# Which of the germanium-doped crystals that contain silicon had the wanted change in volume per atom

Among 10 germanium-doped crystals that contain silicon, one was sought with a change in volume per atom of 1.040 %, within 0.030 %. The LDA calculations, run in CP2K, took one candidate at a time.

The distance to the site's neighbours of the candidates had been calculated before, and the values appear in the table below.

```json
[
  {"candidate": "Cu2HgSiSe4", "crystal structure": "I-4", "defect": "Ge-doped, cell of 32 atoms", "mean distance to neighbours (Å)": 2.40},
  {"candidate": "ZnSiP2", "crystal structure": "I-42d", "defect": "Ge-doped, cell of 32 atoms", "mean distance to neighbours (Å)": 2.30},
  {"candidate": "SiP2", "crystal structure": "Pa-3", "defect": "Ge-doped, cell of 24 atoms", "mean distance to neighbours (Å)": 2.46},
  {"candidate": "ZnSiAsP", "crystal structure": "Cc", "defect": "Ge-doped, cell of 32 atoms", "mean distance to neighbours (Å)": 2.35},
  {"candidate": "Si7C", "crystal structure": "P-43m", "defect": "Ge-doped, cell of 32 atoms", "mean distance to neighbours (Å)": 2.10},
  {"candidate": "Si", "crystal structure": "R-3", "defect": "Ge-doped, cell of 32 atoms", "mean distance to neighbours (Å)": 2.40},
  {"candidate": "CoNi3Si8", "crystal structure": "Cmmm", "defect": "Ge-doped, cell of 24 atoms", "mean distance to neighbours (Å)": 2.53},
  {"candidate": "Si4SnC5", "crystal structure": "P3m1", "defect": "Ge-doped, cell of 40 atoms", "mean distance to neighbours (Å)": 1.92},
  {"candidate": "SiPbC2", "crystal structure": "P3m1", "defect": "Ge-doped, cell of 48 atoms", "mean distance to neighbours (Å)": 2.04},
  {"candidate": "SiS2", "crystal structure": "CdI2 type", "defect": "Ge-doped, cell of 27 atoms", "mean distance to neighbours (Å)": 2.36}
]
```

For germanium-doped crystals that contain silicon, earlier results suggested that a larger distance to the site's neighbours usually meant a larger change in volume per atom, so the search followed that lead.

The search began with Ge-doped ZnSiP2, which gave 0.576 %. Since the value was below the target, Ge-doped Cu2HgSiSe4 was tried next, with a larger distance to the site's neighbours of 2.40 Å. The result was 0.794 %. Joining the last two results with a straight line suggested a distance to the site's neighbours near 2.51 Å. Ge-doped CoNi3Si8, at 2.53 Å, was the nearest remaining choice and gave 1.058 %. That was close enough to 1.040 %, so this crystal was the one the search had been looking for. It took three runs.